Selecting from crystals that contain aluminium by minimum direct gap

Which of 8 crystals that contain aluminium has a minimum direct gap of 0.63 eV, within 0.05 eV? We calculate the minimum direct gap candidate by candidate with LDA in SIESTA 5.4.2.

The candidates and their known mean atomic mass are:

```
candidate	structure	mean atomic mass (u)
ZnAl2S4	spinel	35.37
Al3Ga4As7	P1	63.16
AlAs	wurtzite	50.95
AlB2Sb2As	P3m1	61.17
AlGa5As6	P3m1	68.76
Sr2VAlO6	Fm-3m	34.92
AlInO3	R3m	37.96
Al2TeSe	P-6m2	65.13
```

Among crystals that contain aluminium, a higher mean atomic mass has mostly gone together with a smaller minimum direct gap in earlier results, and the search makes use of this.

Candidate one is Al3Ga4As7, which yields 1.15 eV. Too high. Next comes AlGa5As6, with a higher mean atomic mass of 68.76 u. We obtain 0.62 eV. The calculation for AlGa5As6 gives 0.62 eV, which lies within the tolerance. The search ends after two runs.